Controlling the volume per atom of ReO3 (ReO3 type) with the biaxial strain in the (111) plane

The question is at which biaxial strain in the (111) plane the volume per atom of ReO3 (ReO3 type) reaches 12.918 Å³, within 0.020 Å³. I answered it with AM05 calculations in Quantum ESPRESSO. Runs are restricted to the following settings: -3, -2, -1 and 0 %.

The first run is at 0 % and gives 13.138 Å³. So far the value is too high. The next setting follows from the fact that stretching a crystal usually gives it more volume, which points to -1 %. Its result is 13.031 Å³. A linear estimate from the last two points puts the target near -2.1 %. The closest setting that can be run is -2 %, and it gives 12.921 Å³. The value is acceptably close to 12.918 Å³, so no further runs are needed.